Finding the thickness of a film with (010) faces that gives Mg2ZnHgSe4 (Cm) the wanted electron affinity

For Mg2ZnHgSe4 (Cm), we search for the thickness of a film with (010) faces that gives an electron affinity of 4.24 eV within 0.02 eV, calculating each setting with PBEsol in VASP. Keep in mind that calculations are available only at 4.2, 6.3, 8.4 and 10.5 Å, so the answer has to be one of these settings.

Starting at 4.2 Å, we find 3.73 eV. A value that is too low at an extreme setting leaves only one direction open. Accordingly, 8.4 Å was examined next, and it gave 4.19 eV.

Continuing in the same direction to 10.5 Å, we find 4.23 eV. The target is met within the tolerance, and the search is complete.